### Finding a target volume per atom among crystals of two elements

The task is to find, among 12 crystals of two elements, a crystal with a volume per atom of 33.9 Å³, within 0.9 Å³. Candidates are calculated one after another with PBEsol in VASP.

For all candidates, the mean atomic mass is known in advance:

<table>
<tr><th>candidate</th><th>structure</th><th>mean atomic mass (u)</th></tr>
<tr><td>TlS</td><td>CsCl type</td><td>118.2</td></tr>
<tr><td>CdTe</td><td>Pc</td><td>120.0</td></tr>
<tr><td>Mg3Cl</td><td>Cu3Au type</td><td>27.1</td></tr>
<tr><td>Ta4N5</td><td>I4/m</td><td>88.2</td></tr>
<tr><td>Pb2H</td><td>CdI2 type</td><td>138.5</td></tr>
<tr><td>CrTe2</td><td>CdI2 type</td><td>102.4</td></tr>
<tr><td>NaC12</td><td>P6/mmm</td><td>12.9</td></tr>
<tr><td>Sn3O</td><td>P6_322</td><td>93.0</td></tr>
<tr><td>Bi2Te3</td><td>P1</td><td>160.2</td></tr>
<tr><td>Si3Ge5</td><td>Cmm2</td><td>55.9</td></tr>
<tr><td>HF</td><td>Pnma</td><td>10.0</td></tr>
<tr><td>CdS</td><td>P6_3/mmc</td><td>72.2</td></tr>
</table>

Earlier results for crystals of two elements show that those with a higher mean atomic mass mostly have a larger volume per atom. This guides the choice of the next candidate.

1. The calculation for Mg3Cl, the first candidate, yields 24.2 Å³.
2. The result falls short of the target. The next candidate therefore has a higher mean atomic mass: Ta4N5 (88.2 u), which gives 11.0 Å³.
3. This departs from the rule of thumb: Ta4N5 lies further from the target. The mean atomic mass is thus not the only factor, and the search proceeds. Since the value lies below the target, Bi2Te3 follows, with its higher mean atomic mass of 160.2 u. It yields 33.3 Å³.

This agrees with the target of 33.9 Å³ within the tolerance, which identifies the crystal sought after three runs.